We look for the pressure at which GeSb2Te2Se2 (R-3m) has a mean nearest-neighbour distance of 2.864 Å, within 0.002 Å. All runs use PBEsol in VASP. Only the settings 0, 1, 2, 3 and 4 GPa are available for runs.

Run 1 at 0 GPa gives 2.873 Å. The value so far is too high. Since pressure usually brings the atoms closer together, the next run used 2 GPa, which gave 2.855 Å. A straight line through the last two runs reaches the target at about 1.0 GPa. The nearest available setting, 1 GPa, gives 2.864 Å. This is close enough to the target, and the search ends after three runs.